Target volume per atom of Cu (fcc): search over biaxial strain in the (001) plane

For Cu (fcc), the biaxial strain in the (001) plane is varied until the volume per atom is 11.169 Å³ within 0.009 Å³. All runs use PBEsol in the unnamed code. The settings open to calculation are -2.25, -1.5, -0.75 and 0 %, and no others.

Starting at 0 % gives 11.301 Å³.

So far the result is too high, and because stretching a crystal usually gives it more volume, the search moves to -1.5 %: 11.174 Å³. That is close enough to the target, so the search stops here.